Screening of crystals of space group Pm for a target band gap

Among 13 crystals of space group Pm, a crystal with a band gap of 2.616 eV (tolerance 0.100 eV) was sought. Each candidate was calculated in turn with AM05 in SIESTA 5.4.2.

The formation energy of each candidate was already known from earlier calculations and is listed below.

```json
[
  {"candidate": "Co2Ni2Si3Ge", "formation energy (eV/atom)": -0.546},
  {"candidate": "Cs3TlPb4Br12", "formation energy (eV/atom)": -1.364},
  {"candidate": "Al2GaIn5Sb2P6", "formation energy (eV/atom)": -0.184},
  {"candidate": "MgZn3O4", "formation energy (eV/atom)": -1.724},
  {"candidate": "Ta2W3C2N3", "formation energy (eV/atom)": -0.783},
  {"candidate": "Al2Ga5InSb2P6", "formation energy (eV/atom)": -0.259},
  {"candidate": "AlGa2InSbP3", "formation energy (eV/atom)": -0.243},
  {"candidate": "HfSiGe3SnN8", "formation energy (eV/atom)": -0.423},
  {"candidate": "Al3GaSb2As2", "formation energy (eV/atom)": -0.221},
  {"candidate": "NaScBi2Sb2", "formation energy (eV/atom)": -0.346},
  {"candidate": "Rb2S3N2O3", "formation energy (eV/atom)": -0.607},
  {"candidate": "Mg4Te2SeS", "formation energy (eV/atom)": -1.024},
  {"candidate": "AlGa3In4N8", "formation energy (eV/atom)": -0.415}
]
```

For crystals of space group Pm, earlier results indicated that the band gap was mostly smaller where the formation energy was higher. The search made use of this. Run one was done for HfSiGe3SnN8 and gave 1.392 eV. Too low. The next candidate, Mg4Te2SeS, had a lower formation energy (−1.024 eV/atom) and gave 2.200 eV. A straight-line estimate through the two latest results pointed to a formation energy near −1.333 eV/atom. Among the candidates left, Cs3TlPb4Br12 (−1.364 eV/atom) was closest. Its result was 2.781 eV. Result: no crystal found. The rule used for the search, together with the results obtained, indicated a formation energy between −1.364 eV/atom and −1.024 eV/atom. None of the candidates not yet tried lay within those limits. The closest was Cs3TlPb4Br12, at 2.781 eV. In total, three runs were made.